Among 11 point defects in crystals that contain silicon, one is sought whose maximum gap near the Fermi level is 1.2 eV within 0.1 eV. Calculations with PBEsol in the unnamed code are run on one candidate after another.

Here is the distance to the site's neighbours of each candidate, from earlier calculations.

```
candidate	crystal structure	defect	mean distance to neighbours (Å)
SiC	P6_3mc	3.12% In	2.12
Ca3SiO5	R3m	As-doped, cell of 27 atoms	2.22
Si3SnO8	Immm	In-doped, cell of 48 atoms	2.05
Hf2SiGeO8	I-4m2	3.12% N	1.72
Si9Ge5	R3m	P-doped, cell of 42 atoms	2.38
CdAg2SiS4	Pmn2_1	Ge-doped, cell of 32 atoms	2.24
ZrSiO4	Imm2	25% Sb, −1.5% biaxial strain in the (110) plane	1.96
LuScSi2O7	C2	Sb-doped, cell of 44 atoms	2.03
ZnSiO3	Imm2	8.33% N	1.81
ZnSiN2	I-42d	Mg-doped, cell of 40 atoms	2.05
Ag2SiTe3	Cmc2_1	Au-doped, cell of 36 atoms	2.71
```

In earlier results for point defects in crystals that contain silicon, the maximum gap near the Fermi level was mostly smaller where the distance to the site's neighbours was larger. This helps decide which candidate to try.

The first candidate is ZrSiO4 with 25% Sb. Its maximum gap near the Fermi level comes out at 2.9 eV. That is too high, so next is a crystal with a larger distance to the site's neighbours. This is P-doped Si9Ge5, at 2.38 Å, and it gives 0.4 eV. Drawing a straight line through the last two results, the target should lie near a distance to the site's neighbours of 2.25 Å. The closest remaining candidate is Ge-doped CdAg2SiS4 (2.24 Å), which gave 0.9 eV. The linear estimate is a distance to the site's neighbours of about 2.16 Å. SiC with 3.12% In, whose distance to the site's neighbours is 2.12 Å, comes nearest and gives 1.2 eV. Found it after four runs. The search ends.